Target: mean nearest-neighbour distance of Ga2InN3 (Cm) equal to 1.9730 Å within 0.0020 Å, varying biaxial strain in the (001) plane. Method PET-OMAD-S, code UPET 0.3.1. The setting can only take the values -3, -2, -1 and 0 %.

I began at 0 % and got 1.9763 Å.

The last value is too high, and stretching a crystal usually moves its atoms apart. The next setting is therefore -1 %, with a result of 1.9680 Å. Neither -1 % nor 0 % gets within the tolerance, although the two are neighbours and their results enclose 1.9730 Å. Closest: 0 % (1.9763 Å). If the value varied linearly between them, the target would be reached at about -0.4 %.